Which of 10 crystals of four elements has a volume per atom of 27.906 Å³, within 0.600 Å³? I calculated the volume per atom with optB88-vdW in CP2K, one candidate at a time. Below, each candidate is listed with its known mean atomic mass.

| candidate | mean atomic mass (u) |
|---|---|
| ScNbPS2 (R3m) | 46.6 |
| HfMoTeSe3 (P3m1) | 106.5 |
| Re2W2TeSe7 (Pm) | 118.4 |
| ZrNb3Al2C2 (P3m1) | 56.0 |
| SrPbAsI (R3m) | 124.2 |
| GaIn3As3P (Pmm2) | 83.7 |
| Ti2VCN2 (I4/mmm) | 31.1 |
| GeSnTeSe (Pm) | 99.5 |
| TaPtTe2Se2 (Pm) | 131.5 |
| Cs2ScAgCl6 (Fm-3m) | 63.1 |

For crystals of four elements, earlier results indicate that a higher mean atomic mass mostly goes with a larger volume per atom, and I chose the candidates with this in mind.

A first run for GeSnTeSe gives 30.625 Å³.

Since the result is too high, the next candidate has a lower mean atomic mass. I chose GaIn3As3P (83.7 u), which gives 27.692 Å³.

I therefore take this crystal as the answer to the search, after two runs in total.